# Pressure required for a given lattice parameter a of ZnS (zinc blende)

The target is a lattice parameter a of 5.349 Å for ZnS (zinc blende), to within 0.006 Å. The setting varied is pressure, and each run uses Stillinger-Weber in LAMMPS. Of all possible settings, only 0, 3, 6 and 9 GPa are covered by calculations.

Starting at 0 GPa yields 5.406 Å. Given that pressure usually shortens the lattice parameters, and that the present result is too high, the search continues with 6 GPa. The value there is 5.314 Å. A straight line through the last two runs reaches the target at about 3.7 GPa. The nearest available setting is 3 GPa, which gives 5.351 Å. Here the result is close enough to 5.349 Å to fall within the tolerance, which ends the search.

Listed in order of execution, the runs are as follows.

<table>
<tr><th>pressure (GPa)</th><th>a (Å)</th></tr>
<tr><td>0</td><td>5.406</td></tr>
<tr><td>6</td><td>5.314</td></tr>
<tr><td>3</td><td>5.351</td></tr>
</table>